## Finding a match for a given net spin moment per atom in crystals that contain silicon

This memo tracks a search over 10 crystals that contain silicon. Target net spin moment per atom: 0.203 μB, within 0.040 μB. Runs use LAK in VASP, one crystal at a time. The crystal structures were relaxed beforehand with PBE.

From earlier calculations, the density of states near the Fermi level of every candidate is known. It is listed below.

```
candidate            DOS within 0.2 eV of the Fermi level (states/eV per atom)
HfV2WSi4 (Pm)                                                             0.53
FeSi (rock salt)                                                          0.84
FeNi3Si2 (P-3m1)                                                          0.62
Mn3GaFe3Si (R3m)                                                          0.55
MnSi (P2_13)                                                              0.26
Co4Si3Ge (Pm)                                                             0.25
FeSi (P6_3/mmc)                                                           0.60
LaMnSi2 (Cmcm)                                                            0.44
Y2NiSiO6 (P4/mmm)                                                         0.06
Hf2CoPt3Si4 (P-4m2)                                                       0.41
```

For crystals that contain silicon, earlier results show a trend: those with a higher density of states near the Fermi level mostly have a larger net spin moment per atom. The search uses this.

First candidate: Mn3GaFe3Si. Its net spin moment per atom is 1.851 μB.

Too high. We choose Y2NiSiO6, with a lower density of states near the Fermi level of 0.06 states/eV per atom. It gives 0.193 μB.

This is the crystal that was looked for. The search ends after two runs.